### Matching a wanted mean nearest-neighbour distance among crystals of four elements

Which of 16 crystals of four elements has a mean nearest-neighbour distance of 2.644 Å, within 0.040 Å? To find out, the mean nearest-neighbour distance is calculated with rev-vdW-DF2 in Quantum ESPRESSO, one candidate at a time.

For each candidate, the table below gives its mean atomic mass, which is known beforehand.

| candidate | structure | mean atomic mass (u) |
|---|---|---|
| WMoTe3S | P3m1 | 115.8 |
| MgGe2SnTe5 | P3m1 | 102.9 |
| Ti2TeSe2S | P3m1 | 68.9 |
| Nb2ReWS8 | Pmm2 | 67.7 |
| AlSb2PTe5 | P3m1 | 104.4 |
| Al3B3Sb2N4 | P3m1 | 34.4 |
| In2SnTe2Se2 | R3m | 108.8 |
| Si3Sn2Pb2C3 | P3m1 | 77.2 |
| GeAs4Te6S | P-3m1 | 97.5 |
| GeBiSbTe4 | P2_1/m | 130.5 |
| Hf2Si4Ge3C3 | P3m1 | 60.3 |
| CaInH2N | P-6m2 | 34.2 |
| Si3Sn2Pb2C3 | R3m | 77.2 |
| MgNiN2Cl2 | Amm2 | 30.3 |
| TiNbTe2Se2 | P3m1 | 92.3 |
| Al4In2SbN5 | P3m1 | 44.1 |

A pattern from earlier results for crystals of four elements helps here: those whose mean atomic mass is higher mostly have a mean nearest-neighbour distance that is larger.

First up is Al3B3Sb2N4, which gives 1.936 Å. The value falls short, which calls for a higher mean atomic mass. Next comes TiNbTe2Se2, with 92.3 u, and it yields 2.658 Å. The value lies within the tolerance, which makes this crystal the answer to the search.